We ask at which pressure the minimum optical phonon frequency of FeNi3 (Cu3Au type) reaches 218 cm⁻¹, within 1 cm⁻¹. PBEsol calculations in VASP answer this. Calculations are available only at 0, 2.5, 5 and 7.5 GPa.

The search begins at 7.5 GPa, with a result of 222 cm⁻¹.
The search began at an end of the available settings. That result exceeds the target. The next candidate is 5 GPa, on the only side left. It yields 218 cm⁻¹.
The target is reached within the tolerance. In total, two runs were made.